### Pressure as a control parameter for the volume per atom of AgS2N (Imm2)

Calculations with r2SCAN+D3(BJ) in VASP are used to locate the pressure at which AgS2N (Imm2) has a volume per atom of 17.64 Å³, within 0.10 Å³. Calculations are available only at 0, 2, 4 and 8 GPa.

At 4 GPa, the starting point, the value is 15.89 Å³. So far the value is too low. It is known that pressure lowers the volume per atom. The next run accordingly used 0 GPa and obtained 17.64 Å³. This satisfies the tolerance around the target 17.64 Å³, and the search concludes after two runs.